**Searching crystals that contain silicon for a wanted Young's modulus**

From 10 crystals that contain silicon, find one with a Young's modulus of 64.1 GPa, to within 5.0 GPa. Candidates are calculated singly with SevenNet-l3i5 in SevenNet 0.13.0.

From earlier calculations, the candidates have the volumes per atom shown in the table.

| candidate | structure | volume per atom (Å³) |
|---|---|---|
| VRuSi | half-Heusler | 15.33 |
| Fe3Rh3Si2Ge | P-6 | 13.81 |
| Zr3Si3N8 | R3 | 11.91 |
| ScZr3Hf4Si4Ge4 | Cm | 18.16 |
| Ta3Co3SiGe2 | P-62m | 13.96 |
| SiC | rock salt | 8.31 |
| Zr3CuPd3Si2 | P-62m | 16.79 |
| CoPtSi | half-Heusler | 14.05 |
| TiSiO4 | F-43m | 20.99 |
| Ta2W2Si7Ge | Imm2 | 14.44 |

Among crystals that contain silicon, a larger volume per atom has mostly gone with a lower Young's modulus in earlier results, so the search uses this as a guide.

Candidate one, Ta2W2Si7Ge, has a Young's modulus of 239.4 GPa. To bring the value down, TiSiO4 is taken next, since its volume per atom is larger (20.99 Å³). The result is 67.6 GPa. The search therefore ends here, after two runs, with the crystal that reaches 64.1 GPa.